The task is to find the strain along [0001] under uniaxial stress at which AlIn2P3 (P3m1) has a transverse strain of -0.167 %, within 0.030 %. I use PBE calculations in GPAW for it. Keep in mind that the setup allows -1.6, -0.8, +0.8 and +1.6 % and nothing else.

Starting at +1.6 %, I get a value of -0.337 %. The value so far is too low. Since a crystal that is stretched in one direction usually shrinks across it, I move to -0.8 %, which gives 0.176 %. From the last two runs, a linear estimate gives about +0.80 %. The nearest available setting is +0.8 %, and there I get -0.173 %. That is within the tolerance, and the search stops here.